Target: Young's modulus = 83 GPa ± 7 GPa. Candidates: 11 crystals with the Heusler structure. Method: PET-OMat-S in UPET 0.3.1, one candidate per run.

The table lists the volume per atom of each candidate as obtained in earlier calculations.

| candidate | volume per atom (Å³) |
|---|---|
| MnRh2Sn | 15.57 |
| MgInAg2 | 19.24 |
| CrCo2Si | 11.20 |
| TaAlFe2 | 12.85 |
| In2NiAg | 18.09 |
| LiGa2Ir | 14.21 |
| TiCo2Sn | 14.08 |
| LiIn2Rh | 17.37 |
| Eu2AlHg | 28.60 |
| LiIn2Ir | 17.52 |
| LiAl2Ir | 13.75 |

Rule from earlier results, limited to crystals with the Heusler structure: a larger volume per atom mostly goes with a lower Young's modulus. This rule guides the choice. The first candidate is LiGa2Ir, with a Young's modulus of 99 GPa. Too high. Next: MnRh2Sn, with a larger volume per atom (15.57 Å³). Result: 95 GPa. From a straight line through the two latest results, the volume per atom sought is about 19.65 Å³, so MgInAg2, whose volume per atom of 19.24 Å³ is nearest among those remaining, is calculated next. It gives 44 GPa. A linear estimate gives about 16.43 Å³ for the volume per atom required. Among the candidates not yet calculated, LiIn2Rh is closest at 17.37 Å³. Its result is 83 GPa. With this result the crystal matches the target of 83 GPa within the tolerance, and the search stops.